Suppose we need a crystal with a mean nearest-neighbour distance of 2.52 Å, within 0.03 Å, from a set of 12 crystals of space group Cm. Calculations with MACE-MPA-0 in MACE 0.3.16 are done for one candidate after another.

The following table gives the known mean atomic mass for every candidate.

```
candidate,mean atomic mass (u)
CdCu2SnSe3S,78.4
BeCu3O4,33.0
SiGePb,102.6
Ta3WSi4Ge4,94.1
Ge7SnPb4,121.3
VMn2BiO7,43.8
Ge2BiSbTeSe4,102.2
Ce2TaPO8,51.7
VMn3Al2B4,31.3
Ga3InSbAs3,83.8
Al5InAs5P,54.6
Si6GeC,31.6
```

For crystals of space group Cm, a higher mean atomic mass mostly goes with a larger mean nearest-neighbour distance, as earlier results show. We use this to choose among the candidates.

The search opens with Ge7SnPb4, whose mean nearest-neighbour distance is 2.60 Å. Being above the target, this points to a lower mean atomic mass, so we try SiGePb at 102.6 u. It yields 2.51 Å. This is the crystal we wanted, and the search ended after two runs.